## Candidate search by ionisation energy across films that contain sulfur

To find which of 12 films that contain sulfur reaches an ionisation energy of 6.2 eV (within 0.1 eV), candidates were run one by one with PW91 in SIESTA 5.4.2. All geometries come from an earlier relaxation with PBEsol.

Earlier calculations give the band gap for every candidate, as listed below.

<table>
<tr><th>candidate</th><th>crystal structure</th><th>film</th><th>band gap (eV)</th></tr>
<tr><td>Li3PS4(100)</td><td>I-42m</td><td>5.5 Å</td><td>2.728</td></tr>
<tr><td>Pb5Se4S(110)</td><td>I4/mmm</td><td>6.1 Å</td><td>1.332</td></tr>
<tr><td>HfSO(001)</td><td>P2_13</td><td>8.5 Å</td><td>2.134</td></tr>
<tr><td>K3SbS4(001)</td><td>I-43m</td><td>7.7 Å</td><td>2.304</td></tr>
<tr><td>AlGaS3(010)</td><td>C2/m</td><td>7.2 Å</td><td>1.089</td></tr>
<tr><td>Mg2Zn3Se2S3(11-20)</td><td>R3m</td><td>5.9 Å</td><td>2.980</td></tr>
<tr><td>Pb5TeSeS3(11-20)</td><td>R3m</td><td>4.3 Å</td><td>1.627</td></tr>
<tr><td>Pb3C3S2O7(010)</td><td>–</td><td>8 Å, S at the surface</td><td>2.176</td></tr>
<tr><td>Pb5Te2Se2S(11-20)</td><td>R3m</td><td>6.6 Å</td><td>0.565</td></tr>
<tr><td>Cu2GeS3(010)</td><td>Cc</td><td>11.1 Å</td><td>0.562</td></tr>
<tr><td>Mg4CdS5(100)</td><td>I-4m2</td><td>4.0 Å</td><td>3.227</td></tr>
<tr><td>MgZnCd2S4(11-20)</td><td>P3m1</td><td>8.0 Å</td><td>2.489</td></tr>
</table>

Guided by earlier results for films that contain sulfur, where a larger band gap mostly came with a higher ionisation energy, the search picks candidates accordingly. Starting with HfSO(001) gives an ionisation energy of 5.1 eV. That is too low, so a crystal with a larger band gap is next: Mg4CdS5(100), with a band gap of 3.227 eV. It gives 6.2 eV. That matches the target of 6.2 eV, and the search ends after two runs.